Target: density of Sr2HfRuO6 (P4/mbm) equal to 7.060 g/cm³, tolerance 0.020 g/cm³. Variable: biaxial strain in the (001) plane. Method: r2SCAN. Program: VASP 6.6.1. Runs are available only at the following settings: -2, -1, 0, +1 and +2 %.

Run 1, at 0 %: 7.171 g/cm³.

As stretching a crystal usually lowers its density, a value that is too high indicates on which side to continue. The next run uses +1 % and yields 7.070 g/cm³. The tolerance is met. No further runs are made.